For ScS (rock salt), we search for the share of S replaced by Se that gives a density of 5.23 g/cm³ within 0.07 g/cm³, using PET-OMAD-S in UPET. For this question, the data set offers runs at 0, 25, 50, 75 and 100 % and nowhere else.

We start at 0 % and obtain 3.76 g/cm³. A value that is too low at the outermost setting leaves only one direction open. The search therefore tries 50 % next and obtains 4.55 g/cm³. A linear estimate from the last two runs puts the target near 93 %. We run at 100 %, the closest setting available, and obtain 5.24 g/cm³. The result is close enough to the target, and no further run is needed.